Using VASP and r2SCAN, the band gap is calculated for candidates from a set of 15 crystals that contain selenium, one at a time, until a value within 0.1 eV of 3.7 eV is found. Known values of mean atomic mass for all candidates:

| candidate | structure | mean atomic mass (u) |
|---|---|---|
| CdSe | zinc blende | 95.69 |
| InSe | P6/mmm | 96.90 |
| Na3HSe | Pm-3m | 29.79 |
| GaCuSe2 | I-42d | 72.80 |
| ZnSe2 | Pa-3 | 74.44 |
| SnSe2 | rutile | 92.22 |
| InSe | rock salt | 96.90 |
| ZnSe | zinc blende | 72.18 |
| ZnSe | NiAs type | 72.18 |
| Sn2TeSe | P4/mmm | 111.00 |
| CdSe | P6_3mc | 95.69 |
| LiTlSe2 | P-4m2 | 92.32 |
| Sr2TeSe | R-3m | 95.45 |
| HgSe | zinc blende | 139.78 |
| CaSe | zinc blende | 59.52 |

Among crystals that contain selenium, a higher mean atomic mass has mostly gone with a smaller band gap in earlier results. The next candidate is chosen on this basis.

1. The first candidate is Sr2TeSe. Its band gap is 2.2 eV.
2. The value is too low. CaSe, with its lower mean atomic mass of 59.52 u, is calculated next and yields 3.7 eV.

This is the crystal that was looked for. No further candidates are examined.